### Controlling the density of SrCu5 (P6/mmm) with the biaxial strain in the (0001) plane

For SrCu5 (P6/mmm), we look for the biaxial strain in the (0001) plane that brings the density to 6.73 g/cm³, allowing a tolerance of 0.02 g/cm³. Each run is a PBE calculation in VASP. Only the following settings can be computed: 0, +1.5, +3 and +4.5 %.

We start with 0 % and obtain 6.86 g/cm³. The result is too high. Physics helps with the next choice here: stretching a crystal usually lowers its density. Following this, we move to +1.5 %, which gives 6.73 g/cm³. Since this falls within the tolerance, the search ends after two runs.